Which of 14 crystals that contain tellurium has a maximum zone-centre phonon frequency without LO shift of 305.0 cm⁻¹, within 10.0 cm⁻¹? We calculate the maximum zone-centre phonon frequency without LO shift one candidate at a time with MACE-MPA-0+D3(BJ) in MACE 0.3.16.

Earlier calculations provide the volume per atom for every candidate, as summarised below.

| candidate | structure | volume per atom (Å³) |
|---|---|---|
| BiSbTe2 | P3m1 | 33.237 |
| W3MoTe3Se5 | Pm | 22.058 |
| Sb4Te4SeS | P2/m | 29.486 |
| MoTeSe | R3m | 22.109 |
| Mo4Te2SeS5 | Cm | 19.970 |
| CdHgTeSe | P3m1 | 32.334 |
| Sb4Te5Se | P2/m | 30.632 |
| SrCa2Te3 | P-3m1 | 32.759 |
| Sc2Te2Se | R3m | 26.636 |
| BiSb3Te5Se | R3m | 31.204 |
| Sb2Te2Se | P-1 | 29.823 |
| Cd3TeSe2 | P3m1 | 30.951 |
| W2TeS3 | Imm2 | 19.587 |
| Cr2SiGeTe6 | R3 | 26.810 |

Since earlier results for crystals that contain tellurium show a larger volume per atom mostly accompanying a lower maximum zone-centre phonon frequency without LO shift, the search among them relied on this tendency. The first candidate is BiSb3Te5Se, whose maximum zone-centre phonon frequency without LO shift comes out as 181.2 cm⁻¹. The value falls short of the target, so the next candidate has a smaller volume per atom. This is Sc2Te2Se, with 26.636 Å³, and it gives 247.3 cm⁻¹. The straight line through the last two points reaches the target at a volume per atom near 22.649 Å³, and MoTeSe, whose volume per atom of 22.109 Å³ is closest among those left, yields 298.1 cm⁻¹. This crystal therefore meets the target of 305.0 cm⁻¹, which completes the search after three runs.